### A search among crystals with the cubic Laves structure for a chosen phonon-limited resistivity at 300 K

My question here is which of 11 crystals with the cubic Laves structure reaches a phonon-limited resistivity at 300 K of 14.69 μΩ cm, with a tolerance of 2.00 μΩ cm. I answered it by calculating candidates one after another with PBEsol in the unnamed plane-wave code.

The table below gives the Drude plasma energy for each candidate, as obtained in earlier calculations.

| candidate | Drude plasma energy (eV) |
|---|---|
| YAl2 | 3.50 |
| TaNb2 | 4.36 |
| ScAl2 | 3.98 |
| LuAl2 | 4.16 |
| YIr2 | 2.47 |
| LaAl2 | 3.73 |
| NaAg2 | 6.04 |
| InCu2 | 6.41 |
| TaBe2 | 3.21 |
| LaPt2 | 3.02 |
| LaNi2 | 3.69 |

For crystals with the cubic Laves structure, previous results indicate that the phonon-limited resistivity at 300 K is mostly lower when the Drude plasma energy is higher. This tells me which candidate to take next.

The first candidate is LaAl2, with a phonon-limited resistivity at 300 K of 50.96 μΩ cm. Too high. The next choice is therefore NaAg2, with a higher Drude plasma energy of 6.04 eV. Its result is 5.20 μΩ cm. This is too low, so I turned to a crystal with a lower Drude plasma energy: TaNb2, whose Drude plasma energy is 4.36 eV. It gives 24.85 μΩ cm. The search therefore ends without a match. Taken together with the rule I followed in choosing candidates, the results so far place the wanted crystal at a Drude plasma energy between 4.36 eV and 6.04 eV, yet none of the candidates I have not tried falls in that interval. The nearest result came from NaAg2, at 5.20 μΩ cm.